From a set of 12 crystals of space group I4/mcm, a crystal with a bulk modulus of 42.55 GPa, allowing a deviation of 6.00 GPa, is to be found. Each candidate is calculated individually in Quantum ESPRESSO at the PBEsol level. For each candidate, the mean nearest-neighbour distance obtained in earlier calculations is shown below.

```
candidate  mean nearest-neighbour distance (Å)
KHBr2                                   2.1269
Al2Cu                                   2.5081
Cd2Pd                                   2.7554
KHCl2                                   1.9758
Ti2Fe                                   2.4882
BaZrO3                                  2.2468
CsHF2                                   1.6270
KClF4                                   1.9690
KHF2                                    1.5437
NaHF2                                   1.4720
PdSi2                                   2.4471
Sc2Fe                                   2.6683
```

The choice of candidates is guided by earlier results for crystals of space group I4/mcm, in which a larger mean nearest-neighbour distance mostly goes with a higher bulk modulus.

As the first candidate, BaZrO3 is calculated, and its bulk modulus comes out as 157.74 GPa. This result is above the target, so a crystal with a smaller mean nearest-neighbour distance is taken next: NaHF2, whose mean nearest-neighbour distance is 1.4720 Å. It gives 38.82 GPa. This crystal is therefore accepted as the one looked for, and the search is concluded.